The task is to find the strain along [001] under uniaxial stress at which LaTa3O9 (C2/m) has a transverse strain of 0.48 %, within 0.06 %. I use SevenNet-0 calculations in SevenNet 0.13.0 for it. Keep in mind that the setup allows -1.6, -0.8, +0.8 and +1.6 % and nothing else.

My first run is at +0.8 %. It gives -0.30 %. The value so far is too low. Since a crystal that is stretched in one direction usually shrinks across it, I move to -0.8 %, which gives 0.30 %. The linear estimate from the last two runs puts the target at about -1.28 %. At -1.6 %, the closest setting I can use, the value is 0.60 %. Although 0.48 % falls between the results for the neighbouring settings -1.6 % and -0.8 %, neither of them comes within the tolerance, so the search ends without a match. Of the two, -1.6 % comes closest with 0.60 %, and interpolating linearly between them puts the target near -1.28 %.